Which of 11 crystals that contain antimony has an elastic constant C11 of 617.9 GPa, within 4.0 GPa? The elastic constant C11 is calculated one candidate at a time with MACE-MPA-0 in MACE 0.3.16. Earlier calculations give the volume per atom for each candidate. These values are listed below.

```
candidate          volume per atom (Å³)
Al3Ga2SbAs4 (R3m)                24.527
KSbO2 (R-3m)                     17.320
Mn2BiSbO6 (R3)                   12.935
Ga3InSb4 (P3m1)                  31.302
Na5AuSb2 (R-3m)                  27.631
AlB2Sb2As (P3m1)                 20.096
Al2SbP (P3m1)                    24.891
Cd2AgAuSb2 (R3m)                 24.692
B5SbN6 (P3m1)                     7.343
MgGa2Sb2 (R-3m)                  27.079
CrPtSb2 (P-3m1)                  20.800
```

Among crystals that contain antimony, earlier results link a larger volume per atom to a lower elastic constant C11 in most cases. We use this to choose.

A first calculation on Cd2AgAuSb2 gives 76.0 GPa. Too low. Next is B5SbN6, whose volume per atom is smaller at 7.343 Å³. The result is 620.6 GPa. This meets the target of 617.9 GPa. The search ends here.